We now ask at which biaxial strain in the (001) plane the volume per atom of SiGe2 (C2/m) reaches 22.74 Å³, to within 0.03 Å³, and we answer this with calculations using PBE in CP2K 2026.2. In answering this, we are restricted to the settings at which a run can be made, namely -0.5, 0, +0.5 and +1 %.

Our first run is made at 0 % and returns 22.67 Å³. So far the result is too low. Physics tells us that stretching a crystal usually gives it more volume, and following that hint we move to +1 %, where the value comes out at 23.00 Å³. The target now lies between the results at 0 % and +1 %, so we try +0.5 %, which lies between them. It gives 22.83 Å³. The target of 22.74 Å³ falls between the results for 0 % and +0.5 %, two adjacent settings, and neither is close enough to count. We therefore report the closer one, 0 %, with 22.67 Å³, and note that a linear estimate puts the target at about +0.22 %.